**Matching a desired density across crystals of three elements**

Calculations with SevenNet at the SevenNet-l3i5 level were carried out candidate by candidate to find which of 10 crystals of three elements has a density of 4.73 g/cm³ within 0.20 g/cm³.

Each candidate's mean atomic mass, known in advance, is listed below.

```
candidate	mean atomic mass (u)
TaCrC2 (R-3m)	64
YSc2N3 (Immm)	37
Sc3In5N8 (P222)	51
Hf3NbS8 (I-42m)	74
LaAl2Ge2 (P-3m1)	68
MgZn5O6 (Cm)	37
Ca4Nb2O9 (P-3m1)	33
ScGa3O6 (Cm)	35
YGaO3 (R-3c)	41
TaAgW3 (Cm)	168
```

Earlier results for crystals of three elements show that those with a higher mean atomic mass mostly have a higher density. This guides the choice among the candidates.

Calculated first, Sc3In5N8 has a density of 5.51 g/cm³.

As the result is too high, YGaO3 was taken next because of its lower mean atomic mass, 41 u, and it gives 6.02 g/cm³.

For YGaO3, the result moved away from the target rather than toward it, indicating that more than the mean atomic mass is at play. Being too high, this led us to a candidate with a lower mean atomic mass, namely Ca4Nb2O9 (33 u), for which the calculation gives 3.69 g/cm³.

With the result below the target, we turned to YSc2N3, whose mean atomic mass of 37 u is higher, and found 4.81 g/cm³.

YSc2N3 reaches 4.81 g/cm³ and thus meets the target, after a total of four runs.